### Share of Hg replaced by Mg and the formation energy of Cd2Hg8TeSeS8 (Pm)

For Cd2Hg8TeSeS8 (Pm), the question was at which share of Hg replaced by Mg its formation energy would equal −1.0209 eV/atom, within 0.0500 eV/atom. It was answered with PBEsol calculations run in VASP. Only 0, 37.5, 62.5, 75 and 100 % were available as settings for the runs.

A first run was made at 75 %, giving −0.9279 eV/atom.

Since the result was too high and a single run did not show the direction, 100 % was tried next. The value there was −1.1540 eV/atom. Between the adjacent settings 75 % and 100 %, the result passed through −1.0209 eV/atom without either value landing within the tolerance. The recorded best was 75 %, with −0.9279 eV/atom. On a straight line between the two results, the target would be reached at about 85 %.